# Screening crystals that contain phosphorus for a target Debye temperature

We search 10 crystals that contain phosphorus for a Debye temperature of 157.0 K, allowing 20.0 K. The candidates are calculated one after another with PET-MAD-S 1.6, using UPET 0.3.1. We begin from earlier calculations, which give the following volume per atom for the candidates.

| candidate | volume per atom (Å³) |
|---|---|
| Ga2InP3 (I-4m2) | 22.0 |
| ScBP2 (C2/m) | 14.8 |
| Li4PH (I4_1/a) | 14.6 |
| Al5B2As5P2 (R3m) | 19.6 |
| Al2InSbP2 (P3m1) | 25.0 |
| ZnGeAsP (I2_12_12_1) | 21.3 |
| Ga2InSbP2 (Imm2) | 24.4 |
| AlB4As2P3 (R3m) | 14.0 |
| Li2AsPSe4 (P1) | 22.3 |
| HfP2S6 (Fdd2) | 27.5 |

Earlier results for crystals that contain phosphorus show that those with a larger volume per atom mostly have a lower Debye temperature. This guides the choice.

1. We begin with Al2InSbP2. Its Debye temperature comes out as 316.2 K.
2. To bring the value down, we pick a crystal whose volume per atom is larger: HfP2S6, at 27.5 Å³. The result is 163.2 K.

This is the crystal we were looking for, so the search ends here.